Finding the thickness of a film with (110) faces at which AlAu2 (I4/mmm) reaches a target work function

To find the thickness of a film with (110) faces that brings the work function of AlAu2 (I4/mmm) to 4.778 eV (tolerance 0.007 eV), we ran a series of PBE calculations in SIESTA 5.4.2. Each structure had been relaxed with LDA before the present calculations. Only the settings 4.7, 7, 9.4 and 11.7 Å are accessible in the present set of runs.

Our initial setting of 11.7 Å gives 4.636 eV.

7 Å was tried next, because the first run, made at the end of the range of settings, gave a value that was too low and left candidates on one side only. It gave 4.715 eV.

That step was correct in direction but too short. At 4.7 Å, further on, the result is 4.778 eV.

Since this result is within the tolerance, no further runs were needed. In total, the search took three runs.